The aim is the biaxial strain in the (0001) plane giving Zn2NCl (R3m) a mean nearest-neighbour distance of 2.0597 Å, within 0.0010 Å, found by PBE+D3(BJ) calculations in VASP. Values exist only at -2, -1, 0, +1 and +2 %, with no intermediate settings.

Run one, at 0 %, gives 2.0525 Å. With the current value too low, the search moves to +2 %, because stretching a crystal usually moves its atoms apart. This setting gives 2.0659 Å. A straight line through the last two runs reaches the target at about +1.1 %, and the nearest available setting, +1 %, gives 2.0592 Å. The result matches the target of 2.0597 Å within the tolerance, so the search ends after three runs.